We set out to find which of 13 crystals of space group Pmmn has a volume per atom of 23.63 Å³, within 0.60 Å³, calculating the volume per atom with PBE in VASP for one candidate at a time. The following table lists the candidates together with their mean atomic mass, known in advance.

\begin{tabular}{lr}
\hline
candidate & mean atomic mass (u) \\
\hline
BAs & 43 \\
P & 31 \\
HfGe3 & 99 \\
Si3C & 24 \\
LiSe & 43 \\
Be & 9 \\
LaAgS2 & 78 \\
GaH & 35 \\
GaAlN2 & 31 \\
Sr2Br & 85 \\
NaBe3 & 13 \\
Al2O5 & 19 \\
Al3H & 20 \\
\hline
\end{tabular}

For crystals of space group Pmmn, previous results indicate that the volume per atom tends to be larger where the mean atomic mass is higher, and the choice of the next candidate followed this trend. The search opened with BAs, which gave 15.41 Å³. The result was too low. We therefore chose a candidate with a higher mean atomic mass, LaAgS2 with 78 u, and obtained 23.39 Å³. This is the crystal that was sought, so the search ended here after two runs.